Calculations with PBEsol in ABINIT are used to find the strain along [0001] under uniaxial stress at which AlBAsN (R3m) attains a band gap of 0.34 eV, to within 0.01 eV. Runs can be carried out at -3, -2, -1 and 0 %, and at no other setting.

At 0 %, the initial run gives 0.17 eV. The value from the first run, made at the end of the available range, is too low. The search accordingly moves to the settings that remain on one side, beginning with -2 %, which gives 0.29 eV. A straight line through the last two runs reaches the target at about -2.8 %. The nearest available setting is -3 %, which gives 0.34 eV. The result therefore matches the target of 0.34 eV within the tolerance, and no further runs are needed.

The table below collects the runs described above in chronological order.

```
strain (%)  band gap (eV)
0                    0.17
-2                   0.29
-3                   0.34
```